Target: a degree of spin polarisation near the Fermi level of 77.63 %, within 2.00 %. The candidates are 9 crystals of space group Fm-3m. Their degree of spin polarisation near the Fermi level is calculated one by one with WC in FLEUR MaX-R8.1. The crystal structures were relaxed beforehand with PBE. The table below gives the known mean atomic mass of each candidate.

```
candidate  mean atomic mass (u)
Sr2OsGeO6                    53
CoCu3                        62
Mg7V                         28
Mg7Mn                        28
Ba2TaRuO6                    65
Ni7Pt                        76
Ba2CdOsO6                    67
Ba2CaOsO6                    60
Ni7Pd                        65
```

Among crystals of space group Fm-3m, a higher mean atomic mass mostly goes with a higher degree of spin polarisation near the Fermi level. Earlier results show this. The choice of candidate follows from it. The opening candidate is Sr2OsGeO6, with a result of 60.13 %. This lies below the target. The search moves to a higher mean atomic mass. The candidate is Ba2TaRuO6 (65 u), and it gives 81.99 %. The last two results define a straight line. It reaches the target at a mean atomic mass of roughly 63 u. CoCu3, at 62 u, is the nearest remaining crystal. It yields 76.23 %. It matches the target of 77.63 %. The search stops after three runs.